### Screening of crystals of space group P-43m for a given elastic constant C44

Candidates are taken from 14 crystals of space group P-43m and calculated one by one with UPET at the PET-OMAD-S level, until one has an elastic constant C44 within 3.00 GPa of 50.71 GPa. Values of the mean nearest-neighbour distance, known from earlier calculations, are:

```
candidate  mean nearest-neighbour distance (Å)
Cs4TiSe4                                 2.920
Ge7Sn                                    2.492
GaIn3N4                                  2.042
GeSn4C3                                  2.275
Al4P3N                                   2.121
Rb4TiSe4                                 2.845
Mg3Cu3As4                                2.490
Mg3Sb2P4                                 2.631
NbCu3Se4                                 2.430
Mg3Cu3Bi4                                2.747
In7Au4Sn                                 2.835
ScB3N4                                   1.689
K4TiSe4                                  2.779
Ga3InP4                                  2.388
```

Trend used for selection, valid for crystals of space group P-43m: a larger mean nearest-neighbour distance usually goes with a lower elastic constant C44, according to earlier results.

Ge7Sn is calculated first. Result: 41.97 GPa. The value is too low. NbCu3Se4, whose mean nearest-neighbour distance is smaller at 2.430 Å, is calculated next and gives 17.85 GPa. The result for NbCu3Se4 moved away from the target, contrary to the rule of thumb. Mean nearest-neighbour distance is therefore not the only factor. Since the value is below the target, Al4P3N is chosen for its smaller mean nearest-neighbour distance (2.121 Å). Result: 66.91 GPa. Fitting a straight line to the last two points gives a mean nearest-neighbour distance of about 2.223 Å. GeSn4C3, at 2.275 Å, is the nearest match left. It yields 66.56 GPa. The result exceeds the target. The next choice, Ga3InP4, has a larger mean nearest-neighbour distance of 2.388 Å and gives 51.04 GPa. This crystal fits the search, which ends after five runs.